Locating a chosen Young's modulus within crystals that contain antimony

Which of 8 crystals that contain antimony has a Young's modulus of 43 GPa, within 2 GPa? To answer this, I calculated the Young's modulus of one candidate after another with PET-MAD-S 1.6+D3(BJ) in UPET 0.3.1. The table below gives the mean nearest-neighbour distance of every candidate, taken from earlier calculations.

| candidate | mean nearest-neighbour distance (Å) |
|---|---|
| CuBiSbCl (P3m1) | 2.551 |
| Al2Ga2SbAs3 (Amm2) | 2.472 |
| SrCa2SbN (P4/mmm) | 2.654 |
| Ga3In3Sb2As2P2 (Pmm2) | 2.510 |
| ScSb3Te4Se2 (Pm) | 2.808 |
| Ga3In2Sb5 (I-4m2) | 2.688 |
| Al2In2SbAs2P (Pm) | 2.491 |
| Al5SbAs3P (R3m) | 2.444 |

I picked the next candidate using a trend seen in earlier results for crystals that contain antimony, where those with a larger mean nearest-neighbour distance mostly have a lower Young's modulus. Starting with Ga3In2Sb5, I obtain 62 GPa. To bring the result down, I turned to ScSb3Te4Se2, which has a larger mean nearest-neighbour distance of 2.808 Å. Its result is 43 GPa. That is within the tolerance of the target, and I stopped the search at this crystal.